We wish to know the biaxial strain in the (111) plane at which the density of ZrN (rock salt) comes to 7.470 g/cm³, give or take 0.010 g/cm³. Calculations with PBEsol, carried out in the unnamed plane-wave code, will settle the question. The settings at which a run can be made are -2.4, -1.6, -0.8 and 0 %, and none besides.

The first run, at -1.6 %, gives 7.537 g/cm³. Our value is too high at this stage. Since stretching a crystal usually lowers its density, the next setting to try is 0 %, and it gives 7.408 g/cm³.

A straight line through the last two runs reaches the target at about -0.77 %. The nearest available setting is -0.8 %, which gives 7.471 g/cm³. This lies within the tolerance, so we are finished after three runs.